This search goes through 12 crystals of three elements to find one with a formation energy of -2.935 eV/atom, within 0.100 eV/atom. The formation energy is calculated for one candidate at a time, using PBE+U in VASP 6.6.1.

Here are the candidates with their known mean atomic mass:

| candidate | mean atomic mass (u) |
|---|---|
| Gd2Tl3Au6 (R-3c) | 191.8 |
| CrCu3F7 (C2/c) | 34.1 |
| La4V6O19 (C2) | 40.2 |
| CoNiO3 (R-3) | 33.1 |
| K3MnF6 (P-1) | 28.6 |
| Eu2Ga5Cu3 (P-4m2) | 84.3 |
| LiCr2F7 (C2/c) | 24.4 |
| Rb3NiO3 (P2_1/c) | 51.9 |
| La2VO5 (I4/m) | 51.1 |
| LaCoO3 (P-1) | 49.2 |
| CaNi4O6 (Cmcm) | 33.7 |
| Eu5Al5Sn (P-6m2) | 92.1 |

For crystals of three elements, earlier results suggest that the mean atomic mass and the formation energy tend to rise together: a higher mean atomic mass mostly means a higher formation energy. That guides which candidate to try.

The first candidate is Eu2Ga5Cu3, and its formation energy comes out as -0.342 eV/atom. To bring the value down, we choose a crystal with a lower mean atomic mass, namely LiCr2F7 (24.4 u). The result is -3.076 eV/atom. A straight line through the last two results puts the target at a mean atomic mass of about 27.5 u. Of the candidates left, K3MnF6 comes nearest (28.6 u), and it gives -2.997 eV/atom. This crystal meets the target of -2.935 eV/atom within the tolerance, and the search ends.